For Si3GeO8 (C2), the biaxial strain in the (001) plane is varied until the volume per atom equals 14.597 Å³ within 0.090 Å³. Each run is an r2SCAN calculation in VASP. Runs are available only at the following settings: -2.4, -1.2, 0, +1.2 and +2.4 %.

Starting at 0 %, the calculation gives 14.365 Å³. Value so far: too low. Known behaviour: stretching a crystal usually gives it more volume. Next setting: +2.4 %, result 15.181 Å³. Drawing a straight line through the last two points puts the target near +0.7 %. The run at +1.2 %, the closest available setting, gives 14.794 Å³. The results for the adjacent settings 0 % and +1.2 % enclose 14.597 Å³, yet each lies outside the tolerance. The closest result belongs to +1.2 % and amounts to 14.794 Å³. Joining the two results by a straight line gives an estimate of about +0.6 % for the target.